Candidates are drawn from 11 crystals that contain aluminium, and for each in turn the shear modulus is calculated with SevenNet-0 in SevenNet 0.13.0. The aim is a value of 28.05 GPa, within 4.00 GPa. Earlier calculations give the volume per atom of every candidate, as set out in the following table.

<table>
<tr><th>candidate</th><th>structure</th><th>volume per atom (Å³)</th></tr>
<tr><td>ZrTaAlC3</td><td>C2/m</td><td>11.526</td></tr>
<tr><td>Sc7AlN8</td><td>C2/m</td><td>11.091</td></tr>
<tr><td>Mg2Al3InO8</td><td>Cm</td><td>10.752</td></tr>
<tr><td>AlGaCu2O4</td><td>Pnnm</td><td>10.788</td></tr>
<tr><td>Al2Ga4AsN5</td><td>P3m1</td><td>13.090</td></tr>
<tr><td>YAlIn2N4</td><td>Cmmm</td><td>12.313</td></tr>
<tr><td>Sc2AlGaN4</td><td>P4/mmm</td><td>10.437</td></tr>
<tr><td>La2AlFeO6</td><td>Fm-3m</td><td>11.685</td></tr>
<tr><td>Al2Ga4As3P3</td><td>P-4m2</td><td>22.152</td></tr>
<tr><td>GaAlN2</td><td>P3m1</td><td>11.162</td></tr>
<tr><td>Al3GaIn2P3N3</td><td>Cm</td><td>17.124</td></tr>
</table>

Within crystals that contain aluminium, earlier work shows that a lower shear modulus is mostly found together with a larger volume per atom, and candidates are chosen accordingly. The search begins with La2AlFeO6, which gives 85.66 GPa. The result exceeds the target. The next candidate is therefore Al2Ga4AsN5, whose volume per atom is larger at 13.090 Å³, and it yields 42.42 GPa. With the result above the target, Al3GaIn2P3N3 follows, having a volume per atom of 17.124 Å³, which is larger. Its result is 29.17 GPa. With the target of 28.05 GPa met within the tolerance, the search ends here, after three runs, with this crystal.